To find the strain along [0001] under uniaxial stress at which the volume per atom of GaAlP2 (P3m1) comes to 20.51 Å³, give or take 0.01 Å³, I did a series of r2SCAN runs in VASP. I have -0.5, 0, +0.5 and +1 % to choose from when setting up runs, and nothing in between.

Starting at 0 %, I get 20.38 Å³. The result so far is too low. Since stretching a crystal usually gives it more volume, I moved to +0.5 %, which gives 20.44 Å³. From a linear estimate over the last two runs, the target should be near +1.08 %. The nearest setting I can use is +1 %: 20.51 Å³. The target of 20.51 Å³ is met within the tolerance, and the search stops.